Control of in-plane stress in ZrTiGe (Cmcm) by biaxial strain in the (001) plane

The task is to find the biaxial strain in the (001) plane at which ZrTiGe (Cmcm) has an in-plane stress of 3.098 GPa, to within 0.600 GPa. Calculations with PBEsol, run in the unnamed code, are used for this. Calculations are available only at the following settings: -2.4, -1.2, +1.2 and +2.4 %.

A first calculation at -2.4 % gives -7.151 GPa. Result so far: too low. Physical basis for the next step: more stretching needs more tensile stress. Next setting: -1.2 %, giving -3.396 GPa. A linear estimate gives about +0.9 %. The next run uses the nearest available setting, +1.2 %, and yields 3.037 GPa. The result lies within the tolerance of the target value, and the search stops after three runs.